Which biaxial strain in the (0001) plane brings the strain normal to the plane of Os (hcp) to 0.7 %, within 0.1 %? Calculations with r2SCAN, done in the unnamed code, settle this. Runs are possible only at -1.6, -0.8, +0.8 and +1.6 %.

Start at +0.8 %. The run gives −0.4 %.
The value is too low. We know that a crystal that is stretched in a plane usually gets thinner across it. So we move to −1.6 %. The result is 0.8 %.
This matches 0.7 % within the tolerance. The search stops after two runs.
Interpolation between the runs puts exactly 0.7 % at about −1.400 %.